At which pressure does the lattice parameter a of SiC (wurtzite) come to 3.03 Å, within 0.01 Å? We answer this with PBE calculations in Quantum ESPRESSO 7.5. Calculations can be run at 0, 5, 10 and 15 GPa and at no other settings.

The first run, at 0 GPa, gives 3.09 Å. So far the result is too high, and pressure usually shortens the lattice parameters. The search therefore moves to 10 GPa, giving 3.05 Å. By a straight line through the last two points, the target lies near 15.0 GPa. At 15 GPa, the closest available, the result is 3.03 Å. 3.03 Å at 15 GPa meets the target of 3.03 Å. Total: three runs.

Each run from this report appears below in the sequence in which it was made.

```
pressure (GPa)  a (Å)
0                3.09
10               3.05
15               3.03
```